## Search among indium vacancies in crystals that contain arsenic for a given defect formation energy

This entry seeks a crystal with a defect formation energy of 2.440 eV, within 0.060 eV, among 11 indium vacancies in crystals that contain arsenic. Each candidate is calculated in turn with PBEsol, using VASP. Earlier calculations give the maximum shift of a host atom of every candidate, as set out in the following table.

```
candidate    crystal structure                                                defect  max. shift of a host atom (Å)
In5AsP4                     Cm            In vacancy (site 4 of 5), cell of 29 atoms                          0.308
In6SbAsP4                   Pm            In vacancy (site 1 of 6), cell of 23 atoms                          0.245
Al3In2As5                 Imm2                          In vacancy, cell of 29 atoms                          0.487
In8As7P                  I-42m   In vacancy (next to 3 As and 1 P), cell of 31 atoms                          0.408
In6SbAs2P3               P-4m2            In vacancy (site 2 of 3), cell of 23 atoms                          1.154
AlIn6As6P                   Cm            In vacancy (site 5 of 6), cell of 27 atoms                          0.498
AlIn4Sb3As2                R3m            In vacancy (site 3 of 4), cell of 29 atoms                          0.612
Ga2InAsP2                   Cm                          In vacancy, cell of 35 atoms                          0.305
In2AsP                    Pmm2            In vacancy (site 1 of 6), cell of 23 atoms                          0.405
Al2In3SbAs4                R3m            In vacancy (site 2 of 3), cell of 29 atoms                          0.490
GaIn2SbAs2                P3m1  In vacancy (next to 3 As and 1 Sb), cell of 23 atoms                          0.636
```

For indium vacancies in crystals that contain arsenic, earlier calculations indicate that the defect formation energy is mostly lower where the maximum shift of a host atom is larger. The selection of candidates follows this trend.

The first calculation, for the In vacancy in In6SbAsP4, yields 3.763 eV.

With the result above the target, the In vacancy in GaIn2SbAs2 follows, having a maximum shift of a host atom of 0.636 Å, which is larger. Its result is 2.452 eV.

As the value meets the target of 2.440 eV within the tolerance, the search ends with this crystal.